# Screening crystals of space group C222 by band gap

The goal here is to find, among 10 crystals of space group C222, one with a band gap of 3.84 eV, within 0.20 eV. Candidates were calculated one after another with LDA in Quantum ESPRESSO 7.5. Structures were relaxed with PBEsol first, and the properties were then calculated on those fixed structures with a different method.

The table below gives the mean atomic mass of each candidate, which is known beforehand.

| candidate | mean atomic mass (u) |
|---|---|
| Ti2GeO6 | 29.37 |
| GeC2O6 | 21.41 |
| ZrHf3Si8 | 70.95 |
| B6SbAsP4 | 32.12 |
| Si2GeO6 | 24.98 |
| WMo2Si6 | 60.47 |
| ZrMo3Si8 | 50.31 |
| HfTi3O8 | 37.51 |
| ZrV3Si8 | 39.06 |
| TiSi2O6 | 22.23 |

For crystals of space group C222, previous calculations suggest a simple rule: where the mean atomic mass is higher, the band gap is mostly smaller. The next candidate is picked accordingly.

A first calculation for B6SbAsP4 yields a band gap of 0.74 eV. That is too low, so a crystal with a lower mean atomic mass comes next: GeC2O6, with a mean atomic mass of 21.41 u. It gives 4.28 eV. Drawing a straight line through the two most recent results gives a mean atomic mass of roughly 22.74 u. Among those left, TiSi2O6 (22.23 u) is nearest, and its result is 4.21 eV. Above the target, so the search turns to a higher mean atomic mass. For Si2GeO6, with a mean atomic mass of 24.98 u, the result is 4.49 eV. The result for Si2GeO6 moved away from the target, against the rule of thumb, so the mean atomic mass is not all that matters. The search continues. Since the value is too high, the next candidate should have a higher mean atomic mass. That is Ti2GeO6, at 29.37 u, and it yields 3.72 eV. Ti2GeO6 meets the target with 3.72 eV, after five runs.